This search goes through 11 crystals that contain gallium looking for a band gap of 2.14 eV (tolerance 0.10 eV). Each candidate is calculated on its own, using PBEsol0 in VASP 6.6.1. The crystal structures were relaxed beforehand with PBE. Known mean atomic mass values for the candidates:

```json
[
  {"candidate": "Al3GaIn2As6 (P3m1)", "mean atomic mass (u)": 69.2},
  {"candidate": "Al3GaIn2N6 (P3m1)", "mean atomic mass (u)": 38.7},
  {"candidate": "Al3GaIn2Sb6 (P3m1)", "mean atomic mass (u)": 92.6},
  {"candidate": "Al3GaIn2P6 (P3m1)", "mean atomic mass (u)": 47.2},
  {"candidate": "Ga2AsP (P3m1)", "mean atomic mass (u)": 61.3},
  {"candidate": "Ga3InAs3N (Pmm2)", "mean atomic mass (u)": 70.3},
  {"candidate": "Ga4In2As3P3 (Cm)", "mean atomic mass (u)": 68.9},
  {"candidate": "AlGa2N3 (I-4m2)", "mean atomic mass (u)": 34.7},
  {"candidate": "ScGaO3 (Pnma)", "mean atomic mass (u)": 32.5},
  {"candidate": "Y2GaN3 (P3m1)", "mean atomic mass (u)": 48.3},
  {"candidate": "ScGaCdC2 (P-4m2)", "mean atomic mass (u)": 50.2}
]
```

The choice is guided by earlier results for crystals that contain gallium, where a higher mean atomic mass mostly came with a smaller band gap. Starting with Al3GaIn2N6: 2.81 eV. The last result is above the target, so the search moves to a higher mean atomic mass. Al3GaIn2P6, with 47.2 u, gives 2.58 eV. Drawing a straight line through the two latest points suggests a mean atomic mass near 63.5 u. So next is Ga2AsP (61.3 u): 2.20 eV. This one fits 2.14 eV within the tolerance, so the search ends here after three runs.